The mean nearest-neighbour distance of RhAgO2 (P6_3/mmc) as a function of thickness of a film with (10-10) faces

At which thickness of a film with (10-10) faces does the mean nearest-neighbour distance of RhAgO2 (P6_3/mmc) reach 2.0226 Å, within 0.0010 Å? I answer this question with calculations using MACE-MPA-0+D3(BJ) in MACE. The available data are limited to the settings 5.3, 7.9, 10.6 and 13.2 Å.

I started the search at 7.9 Å, where the value comes out as 2.0368 Å. The result exceeds the target. To learn which way to proceed, I ran a second calculation at 10.6 Å, with the result 2.0410 Å. The direction was wrong. On the other side, at 5.3 Å, I find 2.0227 Å. This lies within the tolerance of the target, so I end the search here, after three runs.